At what strain along [1-100] under uniaxial stress does the volume per atom of ZnSnN2 (P-6m2) reach 13.19 Å³, to within 0.01 Å³? We answer this with calculations using PBEsol in SIESTA. We can carry out runs at -1, 0, +1 and +2 % and at no other settings.

We begin at 0 % and obtain 13.11 Å³. So far the value is too low. Physics gives a clear hint here: stretching a crystal usually gives it more volume. Following that hint, we move to +1 % and obtain 13.15 Å³. By a straight-line estimate from the two latest runs, we need about +2.0 %. The closest setting is +2 %, which gives 13.18 Å³. The search is finished, since this value is close enough to 13.19 Å³. It took three runs.